Matching a set mean nearest-neighbour distance for ZnCoPb2S4 (P4/mmm) by varying the pressure

The aim is to find the pressure at which the mean nearest-neighbour distance of ZnCoPb2S4 (P4/mmm) reaches 2.3764 Å, to within 0.0020 Å. This is determined from calculations with PET-OMat-S in UPET. Calculations are available only at 0, 1, 2 and 3 GPa.

A first run at 0 GPa yields 2.3991 Å. At this stage the result is too high. It is known that pressure usually brings the atoms closer together, so the search moved to 1 GPa, which gave 2.3876 Å. A linear estimate from the last two runs puts the target at roughly 2.0 GPa. The closest setting available is 2 GPa, and it gives 2.3772 Å. As this is within the tolerance around the target, the search ends.